## Target mean nearest-neighbour distance of HfTeF2 (P4/mmm): search over share of F replaced by H

The share of F replaced by H at which the mean nearest-neighbour distance of HfTeF2 (P4/mmm) comes to 2.1815 Å, within 0.0040 Å, is sought. Calculations were performed with PBE in CP2K. No settings other than 0, 25, 50, 75 and 100 % were considered in the calculations.

At 0 %, the first run yields 2.2441 Å. A value that was too high was obtained in the first run, which used one of the two extreme settings. The remaining candidates all lay on one side, and 25 % was taken next. The result was 2.2141 Å. A straight line through the last two runs reaches the target at about 52 %. The nearest available setting is 50 %, which gives 2.1917 Å. The last step went the right way but not far enough, so 75 %, further on, is taken next. It gives 2.1825 Å. The target 2.1815 Å is thereby reached within the tolerance, and no further runs were made.

For reference, all runs are collected below in the order in which they were performed.

| share replaced (%) | mean nearest-neighbour distance (Å) |
|---|---|
| 0 | 2.2441 |
| 25 | 2.2141 |
| 50 | 2.1917 |
| 75 | 2.1825 |